Calculations at the LDA level in CP2K 2026.2 are used here to find at which biaxial strain in the (001) plane the mean nearest-neighbour distance of Ge2SiN4 (spinel) equals 1.8229 Å, within 0.0010 Å. The available settings are -2.25, -1.5, -0.75 and 0 %, and runs at settings in between are not possible.

Starting at 0 %, the calculation gives 1.8393 Å. So far the result is too high. It is known that stretching a crystal usually moves its atoms apart. Following this, the search moves to -0.75 % and obtains 1.8313 Å. The linear estimate through the last two points is about -1.54 %. At -1.5 %, the nearest setting available, the result is 1.8235 Å. Being within the tolerance, this result concludes the search.